Which strain along [111] under uniaxial stress brings the mean nearest-neighbour distance of Li2Te (antifluorite) to 2.7828 Å, within 0.0005 Å? Calculations with PBEsol, carried out in VASP, settle this. Calculations can be run only at the settings -0.5, 0, +0.5 and +1 %.

The search starts at 0 %, where the value is 2.7918 Å. At this stage the value is too high. Because stretching a crystal usually moves its atoms apart, the search moves to −0.5 %. The result is 2.7826 Å. The tolerance is satisfied. The search therefore ends.